## Candidate selection for a required volume per atom among crystals that contain nickel

We require a crystal, from 17 crystals that contain nickel, whose volume per atom is 11.34 Å³ (tolerance 0.40 Å³). Each candidate is calculated in turn with SevenNet at the SevenNet-0 level.

Known values of mean atomic mass for the candidates are as follows.

| candidate | structure | mean atomic mass (u) |
|---|---|---|
| NiPt3 | Cu3Au type | 161 |
| NiPtSi | I-4m2 | 94 |
| LuNiSb | half-Heusler | 118 |
| NiCu2Pt | P3m1 | 95 |
| NiAgPCl | R3m | 58 |
| BaHfAl6Ni4 | P6/mmm | 59 |
| Ni3Ag2PdSn2 | Pm | 92 |
| Co2NiPt | I4/mmm | 93 |
| Ni3Sb | Cu3Au type | 74 |
| FeNiSi2 | P2_1 | 43 |
| NiRuGe | P4/nmm | 77 |
| ZnNi4O5 | Immm | 38 |
| HfNiPtSi2 | I-4m2 | 98 |
| ZrNiSi2 | Pmn2_1 | 52 |
| YNiBi | half-Heusler | 119 |
| In4Co3Ni3AgPd | Pm | 86 |
| FeNiB2 | Pmc2_1 | 34 |

Earlier results for crystals that contain nickel show that those with a higher mean atomic mass mostly have a larger volume per atom. This guides the choice of candidates. The first calculation, for BaHfAl6Ni4, yields 16.29 Å³. The value exceeds the target. We therefore moved to FeNiB2, whose mean atomic mass is lower at 34 u, and obtained 7.89 Å³. The last two results, joined by a straight line, point to a mean atomic mass of about 44 u. FeNiSi2, with 43 u, is the closest remaining candidate and gives 11.24 Å³. That matches the target of 11.34 Å³, so this is the crystal being looked for.